**What strain along [010] under uniaxial stress gives Li5PS4Cl2 (Amm2) the wanted volume per atom**

Target for Li5PS4Cl2 (Amm2): a volume per atom of 18.548 Å³, within 0.010 Å³. I vary the strain along [010] under uniaxial stress and calculate each setting with r2SCAN in GPAW. The settings available to me are -1.5, -0.75, 0, +0.75 and +1.5 %, and no others.

At +0.75 % the first run gives 18.742 Å³. Stretching a crystal usually gives it more volume. With the current value too high, that points me to 0 %, and the run there gives 18.678 Å³.

The linear estimate from the last two runs is about -1.52 %. Nearest setting available: -1.5 %. Result: 18.552 Å³. That is within the tolerance, so I stop here after three runs.

All runs described above are listed below in the order I made them.

```
strain (%)  volume per atom (Å³)
0.75                      18.742
0                         18.678
-1.5                      18.552
```